# Finding a crystal with a wanted surface energy among films that contain indium

Among 13 films that contain indium, one with a surface energy of 1.2 J/m², within 0.1 J/m², is sought. Candidates are calculated one at a time with PBEsol in VASP 6.6.1. Each candidate's mean nearest-neighbour distance is known from earlier calculations and appears in the following table.

\begin{tabular}{lrrr}
\hline
candidate & crystal structure & film & mean nearest-neighbour distance (Å) \\
\hline
GaInO3(10-10) & P6\_3/mmc & 11.5 Å & 1.9715 \\
AlGaInP3(010) & Cm & 3.9 Å & 2.3269 \\
InBAsP(100) & Pmn2\_1 & 7.4 Å & 2.1074 \\
ScInN2(11-20) & P3m1 & 7.1 Å & 2.0553 \\
AlIn2Cu3O6(100) & C2/m & 15.2 Å & 1.8868 \\
InAgO2(11-20) & R-3m & 4.9 Å & 2.0409 \\
InAs(110) & zinc blende & 10.9 Å & 2.6243 \\
GaIn2AsP2(010) & Imm2 & 6.1 Å & 2.4513 \\
Sc2AlIn3N6(010) & C2/m & 9.6 Å & 2.1226 \\
AlIn3Pt2(010) & Cmmm & 12.5 Å & 2.6197 \\
AlIn2AsP2(010) & Cm & 6.2 Å & 2.4343 \\
ZnIn2(101) & I4/mcm & 8.4 Å & 2.7958 \\
Al2In3SbP4(010) & Cm & 4.1 Å & 2.4176 \\
\hline
\end{tabular}

Earlier results for films that contain indium show that those with a larger mean nearest-neighbour distance mostly have a lower surface energy, and this guides the choice.

The first calculation, for Sc2AlIn3N6(010), gives 1.9 J/m².

The result is too high. Next is AlIn3Pt2(010), whose mean nearest-neighbour distance is larger at 2.6197 Å, and it gives 1.3 J/m².

It is therefore the crystal that was sought, and no further candidates need checking.